At which biaxial strain in the (10-10) plane does the maximum zone-centre phonon frequency without LO shift of CaAuAs (P6_3/mmc) come to 232.92 cm⁻¹, within 0.80 cm⁻¹? I settle this with vdW-DF-cx calculations in SIESTA. I can run the calculations only at the following settings: -1, 0, +1 and +2 %.

My first calculation is at 0 %, with a result of 227.30 cm⁻¹.

This is too low. With only one run, I cannot tell which way to go, so I try +1 % next. It gives 220.75 cm⁻¹.

Drawing a straight line through the last two runs puts the target at roughly -0.9 %. I take -1 %, the nearest available, and get 232.76 cm⁻¹.

This is close enough to 232.92 cm⁻¹, so no further run is needed.